Screening crystals of space group R-3m for a target maximum zone-centre phonon frequency without LO shift

Goal: find one of 11 crystals of space group R-3m with a maximum zone-centre phonon frequency without LO shift of 947 cm⁻¹, within 20 cm⁻¹. Candidates are calculated one by one with PBEsol in Quantum ESPRESSO 7.5. The table lists the volume per atom of each candidate from earlier calculations.

```
candidate  volume per atom (Å³)
Zn3CdO4                   10.48
LiAgH2                     9.08
ZrGeO4                    10.03
GaCuO2                    10.91
YScIn2N4                  12.63
BaCdF4                    16.19
NaBrF2                    18.43
Ba2BrN                    28.41
Sr2BrN                    23.75
LiSbS2                    19.78
RbTaN2                    14.24
```

For crystals of space group R-3m, earlier results link the two properties. Those with a larger volume per atom mostly have a lower maximum zone-centre phonon frequency without LO shift. The next candidate is chosen on this basis. Candidate 1 is Zn3CdO4, with a result of 503 cm⁻¹. Below the target, so we move to a smaller volume per atom. LiAgH2 has 9.08 Å³ and gives 947 cm⁻¹. This crystal meets the target of 947 cm⁻¹. The search ends here.